Using CP2K 2026.2 with PBE, we search for the pressure at which the lattice parameter c of TaNbCN (P3m1) equals 5.449 Å within 0.002 Å. The set of available settings is limited to 0, 2.5, 5 and 7.5 GPa.

We start at 0 GPa, which gives 5.489 Å. At this stage the value is too high. We know that pressure usually shortens the lattice parameters, so we move to 2.5 GPa and obtain 5.475 Å. From a straight line through the two most recent points, the target lies near 7.1 GPa. At 7.5 GPa, the nearest available setting, the result is 5.449 Å. The target of 5.449 Å is met within the tolerance, and the search ends here.

Below is a summary of all the runs, kept in the order in which they were made.

| pressure (GPa) | c (Å) |
|---|---|
| 0 | 5.489 |
| 2.5 | 5.475 |
| 7.5 | 5.449 |